The question is at which biaxial strain in the (100) plane the volume per atom of GdYGe2 (Amm2) reaches 22.18 Å³, within 0.02 Å³. Calculations with PBEsol in the unnamed code answer it. No runs can be made at settings other than -0.5, 0, +0.5 and +1 %.

The first setting is 0 %. It yields 22.33 Å³. The current value is too high. It is known that stretching a crystal usually gives it more volume. The next setting is chosen on that basis. The run uses −0.5 %. It gives 22.18 Å³. This matches the target of 22.18 Å³ closely enough. The search ends.